In this exercise, we look for the strain along [001] under uniaxial stress at which InAlSb2 (P-4m2) has a minimum direct gap of 0.51 eV, to within 0.01 eV. The calculations use PBEsol in GPAW. The settings you can choose from are 0, +0.8, +1.6 and +2.4 %, and nothing in between can be run.

Starting at 0 %, we obtain 0.55 eV. Our first run sat at the end of the range of settings, and its value came out too high. Only settings on one side remain, so we try +0.8 % next, which gives 0.52 eV. That meets the target of 0.51 eV within the tolerance, and the search ends.